Calculations with PBE in GPAW 26.7.0 are used to identify which of 10 crystals that contain cadmium has a formation energy of -0.50 eV/atom, within 0.04 eV/atom. The candidates are treated one at a time.

For all candidates, the mean atomic mass is available beforehand. The values are as follows.

\begin{tabular}{lr}
\hline
candidate & mean atomic mass (u) \\
\hline
BaCd3Te4 (Pm-3m) & 123 \\
MgBeCd2Te4 (Cm) & 96 \\
SrCaCd2 (Heusler) & 88 \\
MgZn2CdO4 (P3m1) & 41 \\
Mg3CdS4 (P3m1) & 39 \\
Cd2BiCl (R-3m) & 117 \\
MgZnCdTe3 (P3m1) & 97 \\
MgCdPb2O6 (R3) & 65 \\
Mg2ZnCdSe4 (P4mm) & 68 \\
Cd2BiAsSe6 (P31m) & 98 \\
\hline
\end{tabular}

In earlier results for crystals that contain cadmium, the mean atomic mass and the formation energy mostly rise together: a higher mean atomic mass goes with a higher formation energy. This is used to select candidates. For Mg2ZnCdSe4, the first candidate, the calculated formation energy is -0.82 eV/atom. This is too low, so a crystal with a higher mean atomic mass is taken next: MgBeCd2Te4, whose mean atomic mass is 96 u. It gives -0.50 eV/atom. This identifies the crystal sought, after two runs.